Search over share of Ca replaced by Mg for CaF2 (fluorite): the density should come to 3.39 g/cm³ within 0.01 g/cm³. Calculations: PET-MAD-S 1.6, UPET 0.3.1. Calculations can be done at 0, 25, 50, 75 and 100 % only.

Run 1 at 50 % yields 3.33 g/cm³.

Too low. One run does not show which way to go, so a second run is made at 75 %: 3.39 g/cm³.

This is within the tolerance, so the search ends.